For ZrNbF6 (Fm-3m), we look for the biaxial strain in the (001) plane at which the volume per atom comes to 17.20 Å³, allowing 0.10 Å³ either way. We use PBE in SIESTA for each calculation. We can only run the calculations at the following settings: -3, -1.5, 0, +1.5 and +3 %. Values in between are not available.

We start at 0 % and get 18.19 Å³. So far the value is too high. Here some physics helps: stretching a crystal usually gives it more volume. Following that, we try −3 % and get 17.19 Å³. We have hit the target of 17.20 Å³ closely enough, so no more runs are needed. In total the search took two runs.